Task: tune the pressure until In2SeS (R3m) has a band gap of 1.362 eV, within 0.020 eV. All runs are HSE06@PBE in GPAW 26.7.0. The crystal structures were relaxed beforehand with PBE+D3(BJ). The available settings are limited to 0, 2, 4 and 6 GPa, and the answer must be sought among these.

Starting point 4 GPa, result 1.203 eV. That is too low, and one run doesn't show which way to go, so we tried 0 GPa next. It gives 0.967 eV. The linear estimate says about 6.7 GPa. We ran the nearest available setting, 6 GPa, and got 1.362 eV. That is within the tolerance, so the search stops here after three runs.